### Dependence of the uniaxial stress of CdHgSeS (P3m1) on strain along [0001] under uniaxial stress

A series of PBEsol calculations with VASP was used to identify the strain along [0001] under uniaxial stress at which the uniaxial stress of CdHgSeS (P3m1) comes to 0.519 GPa, within 0.100 GPa. Calculations are available only at the following settings: -1.6, -0.8, +0.8 and +1.6 %.

An initial calculation at -0.8 % yields -0.497 GPa. Because more stretching needs more tensile stress, a value that is too low indicates on which side the target lies. The next run was therefore made at +1.6 % and yielded 1.033 GPa. The straight line through the last two points meets the target at roughly +0.79 %. We therefore ran +0.8 %, the nearest available setting, and obtained 0.509 GPa. This agrees with the target of 0.519 GPa within the tolerance, and the search ends after three runs.